### A crystal with the wanted shear modulus among crystals that contain scandium

Which of 14 crystals that contain scandium has a shear modulus of 133.9 GPa, to within 5.0 GPa? I answer it with PET-OMat-S in UPET 0.3.1, one candidate after another.

Earlier calculations give the mean nearest-neighbour distance for each candidate, listed below.

| candidate | mean nearest-neighbour distance (Å) |
|---|---|
| ScTaPd2Pb2 (R3m) | 2.7343 |
| ScHfCo2 (P4/mmm) | 2.7123 |
| Sc3CoCu2 (P-3m1) | 2.7386 |
| Y3Sc3InN7 (R3m) | 2.3414 |
| Sc7AlN8 (C2/m) | 2.2073 |
| ScAl2InN4 (P3m1) | 1.9736 |
| ScSb (P6_3/mmc) | 2.8987 |
| Sc2Hf2Cu3Ag (I4mm) | 2.8161 |
| Sc2AlGaN4 (P-1) | 2.1180 |
| ScAlN2 (P4/mmm) | 2.1664 |
| ScTaRu2 (Heusler) | 2.7558 |
| ScAlP2 (R3m) | 2.4332 |
| Sc2Al6Ga3InP12 (P1) | 2.3982 |
| YSc2N3 (P2_1/m) | 2.2699 |

Earlier results for crystals that contain scandium show that those with a larger mean nearest-neighbour distance mostly have a lower shear modulus, and I use that to guide the choice.

I start with ScTaRu2, which gives 104.3 GPa.

The result falls short, so a crystal with a smaller mean nearest-neighbour distance comes next. For ScHfCo2 (2.7123 Å) I get 60.1 GPa.

With ScHfCo2, the result gets worse instead of better, so the mean nearest-neighbour distance does not settle everything. Since the result lies below the target, I pick Y3Sc3InN7, whose mean nearest-neighbour distance is smaller at 2.3414 Å. It gives 110.1 GPa.

Going by a straight line through the last two results, the target lies near a mean nearest-neighbour distance of 2.1649 Å. The closest remaining candidate is ScAlN2, at 2.1664 Å, which gives 164.3 GPa.

The linear estimate from the last two results points to a mean nearest-neighbour distance of about 2.2646 Å. YSc2N3 is nearest among those left, with 2.2699 Å, and comes out at 132.5 GPa.

This meets the target 133.9 GPa within the tolerance, and the search ends with this crystal.